Search among crystals that contain zirconium for a given elastic constant C44

This search looks for an elastic constant C44 of 141.3 GPa, within 6.0 GPa, among 9 crystals that contain zirconium. Each candidate is calculated in turn, using PET-MAD-S 1.6 in UPET.

The table lists the formation energy of each candidate from earlier calculations.

```
candidate  structure  formation energy (eV/atom)
Zr2Ge2PBr       P4mm                      −0.888
Zr2Hf3N5        R-3m                      −1.939
ZrSi2C3       P6_3mc                      −0.105
ZrHfCN        P4/mmm                      −1.568
Zr3HfN4         R-3m                      −1.966
ZrSi5N8          I-4                      −1.163
Zr3NbB8       P6/mmm                      −1.008
ZrAuPb2       P4/nmm                      −0.191
ZrHf3N4         R-3m                      −1.931
```

Among crystals that contain zirconium, a higher formation energy mostly goes with a lower elastic constant C44. Earlier results show this, and the search uses it.

We start with Zr2Hf3N5. It gives 174.1 GPa. Too high. We pick a candidate with a higher formation energy, ZrHfCN (−1.568 eV/atom). The result is 139.0 GPa. The search is complete. This is the crystal it was looking for.